This search targets a volume per atom of 29.910 Å³ (within 0.030 Å³) for In2TeS (Fmmm) by varying the strain along [001] under uniaxial stress. All runs use r2SCAN in the unnamed plane-wave code. Only the settings -1.6, -0.8, 0, +0.8 and +1.6 % could be computed, so the answer has to be chosen from among them.

At 0 %, the first calculation yields 30.171 Å³. At this point my result was too high. It is known that stretching a crystal usually gives it more volume, so the next setting I chose was -0.8 %, and it yielded 30.037 Å³. A straight line through the last two runs reaches the target at about -1.56 %. The nearest available setting is -1.6 %, which gives 29.922 Å³. This matches the target of 29.910 Å³ within the tolerance, so I stopped the search after three runs.

The following table collects these runs in the order I made them.

| strain (%) | volume per atom (Å³) |
|---|---|
| 0 | 30.171 |
| -0.8 | 30.037 |
| -1.6 | 29.922 |